# Search over biaxial strain in the (001) plane for a set density in Al3GaSb2P2 (P-4m2)

r2SCAN+D3(BJ) calculations in VASP are used to find the biaxial strain in the (001) plane that gives Al3GaSb2P2 (P-4m2) a density of 3.81 g/cm³. A result within 0.01 g/cm³ counts as a match. No setting other than 0, +1, +2 and +3 % is open for a run.

The search starts at +1 %. The result there is 3.88 g/cm³.
So far the result is too high. Since stretching a crystal usually lowers its density, the search moves to +3 %. The value there is 3.81 g/cm³.
The result meets the target within the tolerance. No further runs are needed.